### Locating a target surface energy among films that contain tungsten

This search covers 13 films that contain tungsten, and the aim is a surface energy of 3.07 J/m² within 0.09 J/m². Candidates are calculated one by one with PBE in CP2K 2026.2.

For each candidate, the mean nearest-neighbour distance is already known from earlier calculations:

| candidate | crystal structure | film | mean nearest-neighbour distance (Å) |
|---|---|---|---|
| WO2(110) | P4_2/mnm | 7.0 Å | 1.95 |
| WMoN(110) | I4_1md | 4.5 Å | 1.97 |
| NiPtW(010) | Imm2 | 9.4 Å | 2.61 |
| NbW2(001) | I4/mmm | 19.4 Å | 2.73 |
| W2Mo(001) | Fmmm | 6.7 Å | 2.69 |
| W2MoSi6(001) | C222 | 13.2 Å | 2.51 |
| WSi2(100) | I4/mmm | 4.8 Å | 2.49 |
| WMo(001) | Imma | 8.9 Å | 2.68 |
| NiW2(001) | I4/mmm | 8.3 Å | 2.47 |
| WGe2(100) | I4/mmm | 10.0 Å | 2.67 |
| HfWO4(010) | Cmmm | 10.5 Å | 1.99 |
| V2WGe6(001) | C222 | 13.3 Å | 2.55 |
| TaWO4(100) | Cmmm | 14.0 Å | 1.97 |

Earlier results for films that contain tungsten show that those with a larger mean nearest-neighbour distance mostly have a higher surface energy, and this guides the choice.

For V2WGe6(001), the first candidate, the surface energy comes out as 1.30 J/m².

Since the result is below the target, the next candidate has a larger mean nearest-neighbour distance. The choice is NbW2(001) (2.73 Å), which gives 4.44 J/m².

Linear estimation from the last two results suggests a mean nearest-neighbour distance of about 2.65 Å. With 2.67 Å, WGe2(100) is the nearest candidate left. It yields 1.88 J/m².

The last two results, joined by a straight line, point to a mean nearest-neighbour distance near 2.70 Å. Next is W2Mo(001), whose mean nearest-neighbour distance of 2.69 Å is closest, and it gives 3.40 J/m².

The value lies above the target, so the search turns to a smaller mean nearest-neighbour distance and takes WMo(001), at 2.68 Å. This gives 3.08 J/m².

That value lies close enough to 3.07 J/m², and this crystal ends the search after five runs.